The task is to find, among 13 crystals that contain nickel, one whose mean nearest-neighbour distance is 2.44 Å to within 0.01 Å. Each candidate is calculated in turn with LDA in GPAW. For every candidate we already know the mean atomic mass, as the following table shows.

| candidate | structure | mean atomic mass (u) |
|---|---|---|
| LuNiSb | half-Heusler | 118 |
| Al2NiRu | Heusler | 53 |
| NiTe2 | CdI2 type | 105 |
| NiIrSiGe | Pmn2_1 | 88 |
| NiSe | NiAs type | 69 |
| TaCoNiIr | Pmmm | 123 |
| Ni2Ge | P6_3/mmc | 63 |
| CoNi3Si8 | P4/mmm | 38 |
| InNi2 | P6_3/mmc | 77 |
| Hf2NiRuSi2 | R-3m | 95 |
| NiSi | Pnma | 43 |
| NiSb | zinc blende | 90 |
| Co2NiSn2 | P3m1 | 83 |

We can use what is known about crystals that contain nickel. In earlier results, those with a higher mean atomic mass mostly had a larger mean nearest-neighbour distance, and we choose the next candidate accordingly. Our first calculation is for CoNi3Si8, with a result of 2.29 Å. That is too low, so we turn to a crystal with a higher mean atomic mass: InNi2, with 77 u. It gives 2.46 Å. Fitting a straight line through the last two points, we aim for a mean atomic mass of about 72 u. That leads us to NiSe (69 u), which gives 2.44 Å. That is within the tolerance, so this crystal is the one we wanted.